# Finding the biaxial strain in the (100) plane that gives Ba3ZrTi2O9 (Amm2) the wanted minimum direct gap

At which biaxial strain in the (100) plane does the minimum direct gap of Ba3ZrTi2O9 (Amm2) reach 3.311 eV, within 0.020 eV? We answer this with PBE calculations in GPAW 26.7.0. The workflow accepts only 0, +1, +2 and +3 % as settings, so the answer has to come from this list.

The first run, at +3 %, gives 3.433 eV. Our first run sits at an extreme setting, and its value comes out too high. Only settings on one side remain, so we try +2 % next, which gives 3.323 eV. That is close enough to the target of 3.311 eV, and the search ends.